Ni4Pt4Si7Ge (Pm): control of the volume per atom by variation of the biaxial strain in the (001) plane

Calculations with PBEsol, performed in SIESTA 5.4.2, are used to find the biaxial strain in the (001) plane that brings the volume per atom of Ni4Pt4Si7Ge (Pm) to 13.25 Å³ within 0.03 Å³. Only the settings -3.6, -2.4, -1.2 and 0 % could be sampled in the runs.

Starting at 0 %, the calculation yields 13.62 Å³. Because stretching a crystal usually gives it more volume, and the current value is too high, the search was moved to −1.2 %. There, 13.43 Å³ was obtained. A linear estimate from the last two runs places the target at about −2.3 %. The calculation is therefore performed at −2.4 %, the closest available setting, and yields 13.24 Å³. Since the deviation from 13.25 Å³ is within the tolerance, this setting was accepted and the search was terminated after three runs.